# Ti2TaSnSe8 (P2/m): finding the pressure that gives the wanted volume per atom

The question is at which pressure the volume per atom of Ti2TaSnSe8 (P2/m) reaches 21.5 Å³, within 0.1 Å³. I answered it with calculations using PBE+D3(BJ) in VASP. Runs were only possible at 0, 1, 2 and 4 GPa, so the answer is limited to those points.

At 1 GPa, the first calculation comes out at 21.9 Å³. The value so far is too high. Since pressure lowers the volume per atom, the next setting to try is 4 GPa, which gave 20.7 Å³. The last two results, joined by a straight line, hit the target at roughly 2.0 GPa. So next is 2 GPa, giving 21.4 Å³. That is within tolerance of the target, so the search stops here.

All runs in one place, in the order they were done:

```
pressure (GPa)  volume per atom (Å³)
1                               21.9
4                               20.7
2                               21.4
```